Which of the crystals of space group P4/mmm has the wanted formation energy

There are 14 crystals of space group P4/mmm to choose from, and the goal is a formation energy of -0.38 eV/atom within 0.08 eV/atom. Candidates are calculated in turn with PBEsol in VASP. The mean nearest-neighbour distance of each candidate is already known from earlier calculations:

| candidate | mean nearest-neighbour distance (Å) |
|---|---|
| Hf2ZnPd | 2.83 |
| Mn2ZnAl | 2.59 |
| Sc5InN6 | 2.22 |
| ZnFe2Co4Si | 2.40 |
| NbSeF2 | 2.14 |
| AgPt5 | 2.76 |
| Zn2CrFe | 2.54 |
| MgTi6AlC2 | 2.25 |
| Sr2CrAuO4 | 2.20 |
| Ni4PtSi5 | 2.45 |
| BaCaZr2O6 | 2.23 |
| AlPbS2F | 2.32 |
| CaMg2BiN | 2.44 |
| TiSn3O6 | 2.12 |

For crystals of space group P4/mmm, earlier results link a larger mean nearest-neighbour distance to a higher formation energy in most cases. This is used to pick the next candidate.

First up is CaMg2BiN. Its formation energy comes out at -0.76 eV/atom.

Too low. The next candidate is Zn2CrFe, whose mean nearest-neighbour distance is larger at 2.54 Å, and it gives 0.24 eV/atom.

Linearly, the last two results point to a mean nearest-neighbour distance near 2.48 Å. The next candidate is Ni4PtSi5, whose mean nearest-neighbour distance of 2.45 Å is nearest, and it gives -0.36 eV/atom.

With this result inside the tolerance, the search is complete after three runs.